Finding the biaxial strain in its plane that gives WTeSe (single layer) a target film height

The question is at which biaxial strain in its plane the film height of WTeSe (single layer) reaches 3.46 Å, within 0.01 Å. This is answered by calculations with PBE in the unnamed plane-wave code. Runs can only be performed at the following settings: 0, +1.5, +3 and +4.5 %.

A first calculation was made at 0 %, giving 3.50 Å.

A result that is too high at the edge of the range leaves only one direction open. Accordingly, +1.5 % was chosen next, giving 3.46 Å.

The run at +1.5 % gives 3.46 Å, which is within the tolerance. The search is therefore complete after two runs.